A crystal with a set defect formation energy among zinc vacancies

Which of 13 zinc vacancies has a defect formation energy of 1.550 eV, within 0.200 eV? Defect formation energy is calculated one candidate at a time with PBEsol in the unnamed code. Outward shift of the neighbours for each candidate, from earlier calculations:

```
candidate    crystal structure                                       defect  mean outward shift of neighbours (Å)
NaScZn4As4                P2/m   Zn vacancy (7-fold site), cell of 29 atoms                                -0.127
ZnHg3Se2S2                Pmm2                 Zn vacancy, cell of 31 atoms                                -0.092
MgZn6Te7                   R3m   Zn vacancy (site 6 of 6), cell of 41 atoms                                -0.186
ZnO                        R3m   Zn vacancy (site 1 of 4), cell of 31 atoms                                 0.159
Zn2CdO3                 P6_3mc   Zn vacancy (site 1 of 2), cell of 47 atoms                                 0.181
MgZnO2                    Cmmm                 Zn vacancy, cell of 31 atoms                                 0.261
Zn4SiSnO8                  I-4                 Zn vacancy, cell of 27 atoms                                 0.101
Sr3Zn4Sb4                 Immm                 Zn vacancy, cell of 32 atoms                                 0.022
Zn3CdAs8                  C222   Zn vacancy (site 2 of 2), cell of 23 atoms                                 0.006
Zn5Te3S2                   R3m   Zn vacancy (site 2 of 5), cell of 29 atoms                                -0.263
MgZn3F8                   Immm   Zn vacancy (site 1 of 2), cell of 35 atoms                                 0.137
Zn2Hg3Te4Se                R3m  Zn vacancy (next to 4 Te), cell of 29 atoms                                -0.168
Zn5Cd2Se2S5                R3m   Zn vacancy (site 1 of 5), cell of 41 atoms                                -0.024
```

The choice is guided by earlier results for zinc vacancies: where the outward shift of the neighbours is larger, the defect formation energy is mostly higher.

Run 1 is the Zn vacancy in Zn2Hg3Te4Se, with defect formation energy at 1.774 eV. The result is too high, so the Zn vacancy in MgZn6Te7 follows, its outward shift of the neighbours smaller at -0.186 Å. Result 2.267 eV. With the Zn vacancy in MgZn6Te7 the result moved away from the target. So outward shift of the neighbours is not all that counts, and the search continues. To bring the result down, the Zn vacancy in Zn5Te3S2 was tried, having a smaller outward shift of the neighbours of -0.263 Å. It gives 1.675 eV. This is the crystal sought, found after three runs.